We want the pressure at which ZrN (rock salt) has a Fermi velocity of 9.987 ×10⁵ m/s. A deviation of up to 0.030 ×10⁵ m/s is acceptable. The calculations use optB88-vdW in VASP. Only the settings 0, 4, 8 and 16 GPa are open to us.

We begin at 8 GPa. The result is 10.246 ×10⁵ m/s. Too high so far. We cannot yet tell which way to move. The second run, at 4 GPa, yields 10.116 ×10⁵ m/s. A linear estimate from the last two runs points to about 0.0 GPa. The closest setting we can use is 0 GPa. The result there is 9.978 ×10⁵ m/s. That result is close enough to the target of 9.987 ×10⁵ m/s. The search stops here.